Among 9 crystals that contain carbon, the aim is one with a minimum direct gap of 3.862 eV, give or take 0.100 eV. The minimum direct gap is calculated with PBEsol in GPAW 26.7.0 with local orbitals for one candidate after another. For every candidate, the mean atomic mass is known in advance, as follows.

| candidate | mean atomic mass (u) |
|---|---|
| Si2CN4 (P2_1/m) | 17.74 |
| SiC (wurtzite) | 20.05 |
| Si2SnCO8 (P3m1) | 26.24 |
| SnC (P6_3mc) | 65.36 |
| GeC3O8 (C2) | 19.72 |
| TiSi2C3 (P3m1) | 23.34 |
| TiSiC2 (P-4m2) | 24.99 |
| Si3GeC2 (C2) | 30.15 |
| SiC (P3m1) | 20.05 |

Among crystals that contain carbon, a higher mean atomic mass has mostly gone together with a smaller minimum direct gap in earlier results, and that pattern guides the search.

The first candidate is GeC3O8, and its minimum direct gap comes out as 4.146 eV. Above the target, then. Next in line is TiSi2C3, chosen for its higher mean atomic mass of 23.34 u, and it gives 1.176 eV. Below the target, then. Next in line is SiC (wurtzite), chosen for its lower mean atomic mass of 20.05 u, and it gives 3.913 eV. This is the crystal the search was looking for, found after three runs.